We ask at which strain along [001] under uniaxial stress the uniaxial stress of Al3As2PO12 (C2) reaches 0.739 GPa, within 0.080 GPa, and answer with CHGNet 0.3.0 calculations in the chgnet package. We treat the settings as a discrete list: -1.6, -0.8, +0.8 and +1.6 %. A run at any value outside this list is not possible.

We start with +0.8 % and obtain 0.380 GPa. So far the result is too low. We know that more stretching needs more tensile stress. This points us to +1.6 %, and the run there gives 0.764 GPa. With this value inside the tolerance, the search is complete after two runs.